The question was which of 12 crystals of space group P3m1 that contain nitrogen comes to a band gap of 4.18 eV, within 0.09 eV. I calculated the band gap one candidate at a time with PBE in Elk.

The mean atomic mass, which did not need calculating, is given for each candidate in the table below.

```
candidate	mean atomic mass (u)
B2PN	17
Al3InN4	31
AlBN2	16
Ga2PN	46
YAl3N4	28
Nb2WCN2	68
AlGaInN3	42
YGaN2	47
ScInAsN	62
Al2PN	25
MgSiN2	20
InBN2	38
```

The choice was guided by earlier results for crystals of space group P3m1 that contain nitrogen, where those with a higher mean atomic mass mostly have a smaller band gap.

1. To begin with I took YAl3N4, which gave 2.31 eV.
2. The value fell short, so I went on to AlBN2, whose mean atomic mass of 16 u is lower. It came out at 4.22 eV.

That makes this crystal the one being looked for, and the search stops here.